Using WC in SIESTA, I searched for the strain along [1-100] under uniaxial stress at which LiNbS3 (R-3) has a band gap of 0.868 eV, with a tolerance of 0.004 eV. The geometries come from an earlier relaxation with PBEsol. In practice, runs were possible at the following settings and no others: -1.5, -0.75, 0, +0.75 and +1.5 %.

I started at 0 %, which gives 0.859 eV. Since this is too low and a single run gives no direction, a second run followed at -0.75 %, giving 0.806 eV. This moved away from the target, so I went in the opposite direction to +0.75 %, which gives 0.869 eV. This is close enough to 0.868 eV to meet the tolerance, and so the search ended.